The task was to set the share of Cs replaced by Rb so that CsPbBr3 (Pnma) had a lattice parameter a of 9.56 Å, within 0.01 Å. Calculations with PBEsol in the unnamed code answered it. We could run the calculations at 0, 25, 50, 75 and 100 % and at no other settings.

We started at 0 %. The result was 9.69 Å. The first run sat at the edge of the available settings, and its value came out too high. That left one side to search. 50 % came next and gave 9.56 Å. This was within the tolerance. The search stopped.